For CaC2 (I4/mmm), we look for the strain along [110] under uniaxial stress that brings the volume per atom to 15.58 Å³, within 0.01 Å³. Each setting is calculated with PET-OMAD-S, using UPET. The available settings are 0, +0.5, +1 and +1.5 %. Runs at other values are not possible.

The first run, at 0 %, gives 15.41 Å³. The value so far is too low. Since stretching a crystal usually gives it more volume, the next setting should lie on the side that corrects this, so the next run uses +1 %. It gives 15.53 Å³. A linear estimate through the two latest runs points to about +1.42 %. Taking the nearest setting, +1.5 %, we obtain 15.58 Å³. With this, the target 15.58 Å³ is met within the tolerance. The search is complete.